This search goes through 13 crystals of space group Cm that contain nitrogen to find one with a mean nearest-neighbour distance of 1.83 Å within 0.03 Å. The calculations use PET-OMAD-S in UPET 0.3.1, one crystal at a time. For all candidates, the mean atomic mass is known in advance. The values are as follows.

```
candidate,mean atomic mass (u)
Al2In3BN6,41.1
TiWN,81.9
VW3CN3,82.1
InB2SbN2,47.7
In5AsP2N2,73.9
InAlN2,42.5
TaWCN,97.7
ZrHfCN,73.9
AlB2SbN2,33.1
AlB2N3,15.1
Zr2WMoN4,64.8
GaB2SbN2,40.2
Sc4AlInN6,33.8
```

For crystals of space group Cm that contain nitrogen, previous results indicate that the mean nearest-neighbour distance is mostly larger where the mean atomic mass is higher. This trend is used to choose candidates.

The search begins with ZrHfCN. Its calculated mean nearest-neighbour distance is 2.28 Å. The result lies above the target. We therefore move to a lower mean atomic mass and calculate AlB2SbN2 (33.1 u), which yields 1.67 Å. A straight line through the last two results places the target at a mean atomic mass of about 43.8 u. The closest remaining candidate is InAlN2 (42.5 u), which gives 1.96 Å. From a linear estimate through the last two results, the target lies near a mean atomic mass of 38.3 u. The closest remaining candidate is GaB2SbN2, at 40.2 u, which gives 1.68 Å. The result lies below the target. We therefore move to a higher mean atomic mass and calculate Al2In3BN6 (41.1 u), which yields 1.87 Å. The search was stopped after five runs. Its rule, together with the values obtained, points to a mean atomic mass somewhere between 40.2 u and 41.1 u, and no untried candidate lies there. The closest result was the one for Al2In3BN6, which gave 1.87 Å.